This search looks for the share of Br replaced by Cl that gives CsCaBr3 (cubic perovskite) a mean nearest-neighbour distance of 2.9483 Å, with a tolerance of 0.0060 Å. All runs use PET-OMat-S+D3(BJ) in UPET. The available settings are limited to 0, 16.7, 66.7, 83.3 and 100 %.

A first calculation at 16.7 % yields 3.0231 Å. This is too high, and one run does not show which way to go. A second run at 0 % gives 3.0794 Å. The direction was wrong. On the other side, at 83.3 %, the result is 2.9365 Å. The results at 16.7 % and 83.3 % bracket the target. At 66.7 %, between them, the value is 2.9516 Å. This is within the tolerance. The search ends after four runs. The runs, interpolated, put exactly 2.9483 Å at about 70.3 %.

The complete sequence of runs is given in the following table.

```
share replaced (%)  mean nearest-neighbour distance (Å)
16.7                                             3.0231
0                                                3.0794
83.3                                             2.9365
66.7                                             2.9516
```